# Finding the biaxial strain in the (001) plane that gives Si4GeSnC4 (Imm2) a chosen density

Suppose we need the density of Si4GeSnC4 (Imm2) to be 4.520 g/cm³, to within 0.007 g/cm³. At which biaxial strain in the (001) plane does that happen? Calculations with MACE-MPA-0 in MACE can tell us. For this question, the allowed settings are -1, 0, +1 and +2 %. A run at any other setting is not possible.

The first calculation, at 0 %, gives 4.467 g/cm³. So far the value is too low. Since stretching a crystal usually lowers its density, the next setting should lie on the side this points to, so we try -1 %. It gives 4.517 g/cm³. Here the result matches the target of 4.520 g/cm³ within the tolerance, and the search ends.